The aim is to find, among 13 films with (11-20) faces that contain oxygen, one with an ionisation energy of 5.90 eV, within 0.10 eV. Candidates are calculated one at a time with r2SCAN in VASP.

Values of the mean nearest-neighbour distance from earlier calculations are collected below for all candidates.

```
candidate         crystal structure    film  mean nearest-neighbour distance (Å)
NaLaO2(11-20)                  R-3m   5.4 Å                                 2.32
MgScGaO4(11-20)                 R3m   4.9 Å                                 1.93
CdGeO3(11-20)                  R-3c   5.3 Å                                 1.92
LaLuO3(11-20)                  P3m1   5.6 Å                                 2.18
CsClO3(11-20)                   R3m  12.7 Å                                 1.82
GaInO3(11-20)                   R3c  10.5 Å                                 1.94
ScInO3(11-20)                   R3m   3.4 Å                                 2.02
MgSiO3(11-20)                   R3c   7.3 Å                                 1.72
SrGeTeO6(11-20)                P312  10.2 Å                                 1.93
AlInO3(11-20)                   R3c   7.7 Å                                 1.90
La2ZnNiO6(11-20)                R-3   8.2 Å                                 1.97
LaCuO2(11-20)                  R-3m   7.6 Å                                 1.92
Al2O3(11-20)                    R3m   7.5 Å                                 1.79
```

Among films with (11-20) faces that contain oxygen, a larger mean nearest-neighbour distance has mostly gone with a lower ionisation energy in earlier results. The search uses this as a guide. GaInO3(11-20) is the first candidate. Its ionisation energy is 7.23 eV. ScInO3(11-20) follows, as its mean nearest-neighbour distance of 2.02 Å is larger and the last result was too high. The result is 5.93 eV. Here the result falls within the tolerance, identifying this crystal as the one looked for.